## Data on IrRu (WC type): volume per atom versus biaxial strain in the (10-10) plane

Calculations with PBEsol in Quantum ESPRESSO 7.5 were used to determine at which biaxial strain in the (10-10) plane the volume per atom of IrRu (WC type) comes to 13.492 Å³, within 0.020 Å³. Runs are available at -1, -0.5, 0, +0.5 and +1 % and at no other settings, which means the setting in question can only be one of these.

The initial run is made at 0 % and gives 13.675 Å³. It is known that stretching a crystal usually gives it more volume. With the current value too high, this pointed the search toward −1 %, and the run there gave 13.490 Å³. The result is within the tolerance of the target, which concludes the search.